To find a crystal with an effective electron mass of 0.301 mₑ, within 0.010 mₑ, candidates from a set of 8 crystals of space group Pmm2 are calculated one by one. The calculations use LDA in GPAW 26.7.0. The calculations use structures that had first been relaxed with PBE.

Listed below is the band gap for each candidate, known from calculations carried out earlier.

```
candidate    band gap (eV)
AlInAsP                0.7
Al5GaAsP5              1.3
Zn2Cd2Te3Se            0.3
Nb2O5                  1.3
YAl2InN4               0.5
CaCdAsBr               0.9
Zr2SnPbO6              1.6
Al4As3P                1.2
```

Among crystals of space group Pmm2, earlier results suggest that a larger band gap mostly goes with a larger effective electron mass. The search uses this to choose the next candidate.

The search begins with YAl2InN4, which gives 0.134 mₑ. The last result is too low, so a crystal with a larger band gap is next: CaCdAsBr, whose band gap is 0.9 eV. It gives 0.241 mₑ. A linear estimate from the last two results places the target near a band gap of 1.1 eV. The closest remaining candidate is Al4As3P, at 1.2 eV. It gives 0.304 mₑ. The result for Al4As3P, 0.304 mₑ, is within the tolerance, so the search ends here after three runs.